### Locating a target birefringence for La2O3 (P-3m1) by varying the biaxial strain in the (0001) plane

At what biaxial strain in the (0001) plane does the birefringence of La2O3 (P-3m1) come to 0.0098, within a tolerance of 0.0030? This is settled by calculations at the PBEsol level in the unnamed code. Calculations are, however, available only at -3, -1.5, 0, +1.5 and +3 %, so the answer must be drawn from these settings alone.

At 0 %, the calculation yields -0.0161. The result lies below the target, but one run cannot indicate the direction to move. A second run at +3 % gives 0.0117. This agrees with the target of 0.0098 to within the tolerance, and the search ends after two runs.